**The surface energy across films that contain germanium and the search for a target value**

Goal: a surface energy of 0.612 J/m², within 0.040 J/m², among 9 films that contain germanium. Method: PBE+D3 in CP2K 2026.2, applied to one candidate after another.

The following table lists the mean nearest-neighbour distance of the candidates. All values come from earlier calculations.

\begin{tabular}{lrrr}
\hline
candidate & crystal structure & film & mean nearest-neighbour distance (Å) \\
\hline
BaGeF6(11-20) & R-3m & 11.2 Å & 1.961 \\
GeO2(001) & P4\_12\_12 & 7.2 Å & 1.728 \\
Ge5Pb(001) & C2/m & 9.8 Å & 2.559 \\
GeSnO4(010) & Cmmm & 10.0 Å & 1.960 \\
Ge2SnPb(11-20) & P3m1 & 6.7 Å & 2.761 \\
Si2GeSnC2(11-20) & P3m1 & 5.3 Å & 1.976 \\
Ge3N4(0001) & P6\_3/m & 7.7 Å & 1.815 \\
SiGeO4(010) & Pc & 10.2 Å & 1.655 \\
Si2Ge3C(100) & Imm2 & 7.2 Å & 2.172 \\
\hline
\end{tabular}

Earlier results for films that contain germanium show a trend. Those with a larger mean nearest-neighbour distance mostly have a lower surface energy. We use this to guide the choice.

The search begins with Ge3N4(0001), which gives 2.129 J/m². The last result is too high. So the next candidate has a larger mean nearest-neighbour distance: Ge2SnPb(11-20), at 2.761 Å. It gives 0.625 J/m². The target was 0.612 J/m². This crystal meets it, so the search stops here.